This section identifies a crystal among 16 crystals that contain selenium whose band gap equals 4.2 eV within 0.1 eV. Each candidate is calculated in turn with GLLB-SC in GPAW. The crystal structures come from a prior relaxation with r2SCAN. All candidates come with a known mean atomic mass, given in the following table.

```
candidate            mean atomic mass (u)
Pb6Te3Se2S (Cm)                       151
Zn3CdTeSe2S (Pmm2)                     78
MgCdSe2 (P3m1)                         74
Cd2TeSe (Pmn2_1)                      108
HgSe (P3_121)                         140
HgPbSeS (Pmm2)                        130
Ca2MgSe3 (P-3m1)                       57
CdPbSe2 (P3m1)                        119
Na2SeO4 (Cmcm)                         27
Pb4Te3Se (Pm-3m)                      161
MgZn5Se6 (Pmm2)                        69
Zn3CdTe3Se (R3m)                       96
ZnCd3HgSe5 (Cm)                       100
Ga2TeSe2 (I4_1md)                      85
SrSe2 (I4/mmm)                         82
MgZn3Cd4Te5Se3 (Pm)                    97
```

The choice of candidates follows a trend seen in earlier results for crystals that contain selenium. In these, a higher mean atomic mass usually comes with a smaller band gap.

CdPbSe2 comes first, with a calculated band gap of 2.1 eV. This is too low, so we turn to a crystal with a lower mean atomic mass: MgZn5Se6, with a mean atomic mass of 69 u, gives 2.6 eV. The value falls short of the target. We therefore choose Na2SeO4, whose mean atomic mass is lower at 27 u, and obtain 6.9 eV. From a straight line through the two most recent results, the target corresponds to a mean atomic mass of about 53 u. The closest remaining crystal is Ca2MgSe3 (57 u), with a result of 4.2 eV. The crystal thus meets the target of 4.2 eV, and no further candidate is needed.